Tuning the mean nearest-neighbour distance of Ba2HfO4 (I4/mmm) by strain along [001] under uniaxial stress

The mean nearest-neighbour distance of Ba2HfO4 (I4/mmm) should reach 2.246 Å within 0.002 Å. The strain along [001] under uniaxial stress is varied to find the point. Method: PBE, program: SIESTA. Calculations can be done for -3, -2, -1 and 0 % and for no other settings.

First setting -1 %. The value comes out as 2.259 Å. The value so far is too high. It is known that stretching a crystal usually moves its atoms apart. So the next setting is -3 %. It gives 2.234 Å. A straight line through the last two runs reaches the target at about -2.0 %. The nearest available setting is -2 %. It gives 2.246 Å. This is within the tolerance. The search ends here.